Formation energy among crystals that contain aluminium

The task is to identify which of 11 crystals that contain aluminium has a formation energy within 0.100 eV/atom of -0.426 eV/atom, calculating the formation energy with LDA in SIESTA for one candidate at a time. For each candidate, the volume per atom is known from earlier calculations:

| candidate | structure | volume per atom (Å³) |
|---|---|---|
| TaAlRu2 | Heusler | 14.1 |
| ZnAl2O4 | spinel | 9.2 |
| AlBN2 | P-6m2 | 11.7 |
| AlIn6As3P4 | R3m | 25.5 |
| ZnAlGa3CdO8 | R3m | 10.5 |
| Sc4AlInN6 | Pm | 10.7 |
| Al4GaAs5 | Imm2 | 22.5 |
| Al2In3Sb3P2 | Imm2 | 28.1 |
| TaAlIr2 | P4/mmm | 14.2 |
| ScAlIn2O6 | R3 | 11.1 |
| AlAs | zinc blende | 22.6 |

Within crystals that contain aluminium, earlier results link a larger volume per atom to a higher formation energy in most cases. Candidates are chosen with this in mind.

First, AlIn6As3P4 is calculated. Its formation energy is -0.246 eV/atom. Above target, so the search moves to AlAs, with a smaller volume per atom (22.6 Å³), and obtains -0.499 eV/atom. The search therefore ends: this is the crystal sought.